The question is at which pressure the minimum direct gap of LiGe2BiO6 (P4/mmm) reaches 3.872 eV, within 0.050 eV. Calculations with HSE06+D3(BJ) in the unnamed plane-wave code answer it. Relaxation of the structures was done separately, with PBE. Only the settings 0, 3, 6, 9 and 12 GPa are available for runs.

The first run, at 0 GPa, gives 3.389 eV. The first setting tried was the outermost one available. The value it produced was too low. Only one direction is left open. The next run uses 3 GPa and returns 3.635 eV. Drawing a straight line through the last two results gives about 5.9 GPa. The closest setting available is 6 GPa. It yields 3.869 eV. This lies within the tolerance, and the search ends.